## Finding the share of P replaced by As at which AlGa2P3 (Cc) reaches a chosen volume per atom

Using VASP with r2SCAN, several runs were made to find the share of P replaced by As at which AlGa2P3 (Cc) has a volume per atom of 20.7 Å³, allowing a difference of 0.1 Å³. Calculations can only be carried out at the following settings: 0, 16.7, 50, 83.3 and 100 %.

A first run is made at 50 %, and it gives 21.5 Å³. This is too high, and one run alone does not show which way to go, so a second run is made at 0 %. It gives 20.3 Å³.

A linear estimate from the last two runs gives about 17 %. The next run is therefore made at 16.7 %, the nearest available setting, and gives 20.7 Å³. This is within the tolerance of the target, so the search ends here.